Finding a crystal with a specified minimum direct gap among crystals that contain sulfur

This search looks for a minimum direct gap of 4.5 eV, within 0.1 eV, among 13 crystals that contain sulfur. Each candidate is calculated in turn with HSE06@PBE in GPAW. Before computing these properties, we relaxed each structure with PBEsol.

The following table gives the known mean atomic mass for all candidates.

```
candidate   structure  mean atomic mass (u)
Al2Ag2SeS3         C2                  55.6
Zn4S3O             Cm                  46.7
KY3TeSeS3         P-6                  67.6
Na2H2SO            Pm                  16.0
PbSbS2Br         C2/m                  94.6
Na5LiS6          Amm2                  26.2
RbHSO4         P2_1/c                  26.1
Sr2MgB2S6        C2/m                  37.6
CdZnS2         P6_3mc                  60.5
MgHg2PbS4        P3m1                  95.1
Cd5TeSe2S2       Imm2                  91.2
La2MgS4        spinel                  61.5
WSO6             P4mm                  39.0
```

Among crystals that contain sulfur, those with a higher mean atomic mass mostly have a smaller minimum direct gap, according to earlier results. The search uses this trend.

1. The first candidate is Cd5TeSe2S2. Its minimum direct gap comes out as 1.1 eV.
2. The result is too low. We therefore pick a crystal with a lower mean atomic mass: WSO6, at 39.0 u. It gives 3.2 eV.
3. The result undershoots. A lower mean atomic mass should help, so we take Na2H2SO (16.0 u). It returns 4.5 eV.

This lies within the tolerance, so this crystal is the one looked for.